Finding the biaxial strain in the (0001) plane at which Si7Ge3 (R3m) has the density we want

Take Si7Ge3 (R3m). We change its biaxial strain in the (0001) plane until the density is 3.17 g/cm³, within 0.01 g/cm³. The calculations are Tersoff, done in LAMMPS 22 Jul 2025. Nothing between the listed points is computed. The available settings are -1.5, 0, +1.5 and +3 %.

First try: 0 %. That gives 3.31 g/cm³.

Right now we are too high. From physics, stretching a crystal usually lowers its density. So the next run should use +3 %. That run gives 3.17 g/cm³. That result falls inside the tolerance. The search ends here, with two runs in total.